How the thickness of a film with (110) faces changes the electron affinity of MgO (rock salt)

Here is our question. At which thickness of a film with (110) faces does the electron affinity of MgO (rock salt) reach 2.17 eV, within 0.01 eV? We answer it with PBE calculations in SIESTA 5.4.2. Before these calculations, the structures were relaxed. The method used for that step was PBEsol. Keep in mind that only a few settings are available. They are 6, 8.9, 11.9 and 14.9 Å.

First we try 14.9 Å. We obtain 2.13 eV. A result that is too low at the outermost setting leaves only one direction open. The subsequent run therefore used 8.9 Å, for which the value was 2.25 eV.

Runs at 8.9 Å and 14.9 Å enclose the target. The next setting, 11.9 Å, sits between them. It yields 2.17 eV. This value lies within the tolerance. The search ends after three runs.